We have 8 crystals of four elements. We want one with an effective hole mass of 1.41 mₑ, give or take 0.10 mₑ. Each candidate is calculated separately with r2SCAN+D3(BJ) in the unnamed code. All structures had already been relaxed with PBE+D3(BJ). The values here were calculated on those structures. The table below lists the band gap for each candidate. These values come from earlier calculations.

```json
[
  {"candidate": "ZrHfSn2S8 (Pm)", "band gap (eV)": 1.138},
  {"candidate": "SrHgPBr (Pmm2)", "band gap (eV)": 0.656},
  {"candidate": "Bi3SbTe5Se (Cm)", "band gap (eV)": 0.374},
  {"candidate": "Ga2In2TeSe3 (R3m)", "band gap (eV)": 0.314},
  {"candidate": "In6TeSe2S3 (Cm)", "band gap (eV)": 0.783},
  {"candidate": "CaMg2HgO4 (R3m)", "band gap (eV)": 1.621},
  {"candidate": "LiSiH3O3 (Pna2_1)", "band gap (eV)": 5.157},
  {"candidate": "LiGeH3O3 (Pna2_1)", "band gap (eV)": 4.009}
]
```

Earlier results give us a hint for crystals of four elements. Those with a larger band gap mostly have a larger effective hole mass as well. We let this guide the choice.

The search begins with ZrHfSn2S8. Its effective hole mass is 0.62 mₑ.

We fell short. So we pick CaMg2HgO4, which has a larger band gap of 1.621 eV. The result is 1.43 mₑ.

CaMg2HgO4 meets the target. It gives 1.43 mₑ. The search took two runs.